**Screening crystals of space group Pbca by band gap**

Which of 11 crystals of space group Pbca has a band gap of 2.8 eV, within 0.2 eV? The band gap is calculated with r2SCAN in the unnamed code, one candidate at a time. Candidates with their known mean atomic mass:

| candidate | mean atomic mass (u) |
|---|---|
| ZrO2 | 41 |
| TiO2 | 27 |
| NbSb2O6 | 48 |
| CdAs | 94 |
| AuSn2 | 145 |
| SnO2 | 50 |
| NbBi2O6 | 67 |
| GeO2 | 35 |
| NbO2 | 42 |
| SiO2 | 20 |
| CdSb | 117 |

In earlier results for crystals of space group Pbca, mean atomic mass and band gap mostly move in opposite directions. A candidate with a higher mean atomic mass is therefore expected to have a smaller band gap.

1. CdAs comes first. Its band gap is 0.5 eV.
2. Since the value is too low, SnO2 is tried next for its lower mean atomic mass of 50 u. It gives 2.0 eV.
3. A straight line through the last two results puts the target at a mean atomic mass of about 27 u. TiO2 comes nearest among those left, at 27 u, and gives 2.7 eV.

A match. Search finished after three runs.